# Screening crystals that contain boron for a target Debye temperature

Which of 13 crystals that contain boron has a Debye temperature of 605.90 K, within 20.00 K? The Debye temperature is calculated for one candidate at a time with r2SCAN in the unnamed code. For each candidate, earlier calculations provide the mean nearest-neighbour distance:

```
candidate	mean nearest-neighbour distance (Å)
LaB6 (Pm-3m)	1.860
In3BAs2P2 (R3m)	2.368
GaBO3 (R-3c)	1.499
ZrHfSiB (P4/mmm)	2.565
Al2GaInB2Sb6 (C2)	2.527
Co2B (antifluorite)	2.087
WMoB (P3m1)	2.163
MoB2 (P6/mmm)	1.964
Ta2VB6 (R-3m)	1.957
LuB2C2 (P4/mbm)	1.734
AlGaBAs3 (P3m1)	2.268
ThWB4 (Cmmm)	2.060
PdW2B2 (Immm)	2.071
```

For crystals that contain boron, earlier results point to a trend: a larger mean nearest-neighbour distance mostly comes with a lower Debye temperature. The choice of candidates follows it.

For AlGaBAs3, the first candidate, the result is 420.97 K. The next candidate, MoB2, has a smaller mean nearest-neighbour distance (1.964 Å), as the last result was too low. It gives 778.36 K. From a linear estimate through the last two results, the target lies near a mean nearest-neighbour distance of 2.111 Å. The closest remaining candidate is Co2B, at 2.087 Å, which gives 432.49 K. Linear estimate from the last two results: a mean nearest-neighbour distance of about 2.025 Å. Nearest among those left is ThWB4 with 2.060 Å. Its result is 619.11 K. With this crystal found, the search is complete after four runs.